The target is a density of 6.9 g/cm³ for LiAgO (half-Heusler), within 0.1 g/cm³. The corresponding pressure is located by a sequence of revPBE+D3(BJ) calculations in Quantum ESPRESSO. Calculations can be carried out only at 0, 5, 10 and 20 GPa.

The initial run is made at 0 GPa and yields 5.8 g/cm³. The current value is too low. It is known that pressure raises the density. The search therefore moves to 5 GPa, which yields 6.1 g/cm³. The straight line through the two most recent results meets the target at roughly 18.3 GPa. At 20 GPa, the nearest setting that can be used, the calculation gives 6.8 g/cm³. This value meets the target of 6.9 g/cm³ within the tolerance, and no further run is needed.